## Selection among copper-doped crystals by substitution energy

This section searches 10 copper-doped crystals for a substitution energy of 1.008 eV within 0.200 eV, calculating one candidate after another with PET-OMat-S in UPET. The table lists the distance to the site's neighbours of each candidate as obtained in earlier calculations.

```
candidate,crystal structure,defect,mean distance to neighbours (Å)
NiSbS,P2_13,"Cu-doped, cell of 24 atoms",2.5496
ScZnAlO4,R3m,"Cu-doped, −3% biaxial strain in the (0001) plane, cell of 28 atoms",1.9654
Ti2Zn,I4/mmm,"Cu-doped, cell of 27 atoms",2.8293
ZrTiSi2Ge2,C2,"Cu-doped, cell of 36 atoms",2.9553
ZnCdSiGeO6,R3,"Cu-doped, cell of 40 atoms",2.3445
Nb3Pt,Pm-3n,"Cu-doped, cell of 32 atoms",2.8874
LaNiBN,P4/nmm,"Cu-doped, cell of 32 atoms",2.2424
Mg2ZnCdO4,P4/mmm,"Cu-doped, cell of 32 atoms",2.2691
Mn2CoIrGe2,P-6m2,"Cu-doped, cell of 36 atoms",2.6362
MgSnO3,R-3,"Cu-doped, cell of 40 atoms",2.1626
```

Among copper-doped crystals, a larger distance to the site's neighbours has in earlier results mostly gone with a lower substitution energy. The choice of candidates follows this rule.

Calculation begins with Cu-doped MgSnO3, which gives 5.180 eV.

The result exceeds the target. The next candidate has a larger distance to the site's neighbours: Cu-doped ZrTiSi2Ge2 (2.9553 Å), giving 1.086 eV.

This crystal is the one sought, and the search ends after two runs.